The volume per atom across crystals that contain oxygen: a search for a set value

The task is to find which of 9 crystals that contain oxygen has a volume per atom of 10.95 Å³, within 0.20 Å³. The volume per atom is calculated for one candidate at a time with PET-MAD-S 1.6 in UPET 0.3.1.

Known values of the mean atomic mass are available for all candidates and are given in the following table.

| candidate | mean atomic mass (u) |
|---|---|
| YTaO4 (P2/c) | 55.6 |
| VCdAsO6 (P-1) | 37.1 |
| Ni2SO (P4/mmm) | 41.4 |
| La2S2O (Pnma) | 71.6 |
| SrCaO2 (P4/mmm) | 39.9 |
| ZrSiO4 (I4_1/amd) | 30.6 |
| SnO2 (P4_2/nmc) | 50.2 |
| LiNiClO6 (P312) | 21.9 |
| KHf2InO6 (P4/mmm) | 60.7 |

Earlier results show that for crystals that contain oxygen the volume per atom is mostly larger when the mean atomic mass is higher. The choice of candidates follows this trend.

The first calculation, for SrCaO2, gives 15.66 Å³. Since the value exceeds the target, the search moves to a lower mean atomic mass and takes LiNiClO6 (21.9 u). Its result is 9.43 Å³. A straight line through the last two results places the target at a mean atomic mass of about 26.3 u. Of the remaining candidates, ZrSiO4 comes closest, at 30.6 u, and gives 10.95 Å³. The result agrees with the target of 10.95 Å³ within the tolerance, and this crystal is therefore the one that was sought.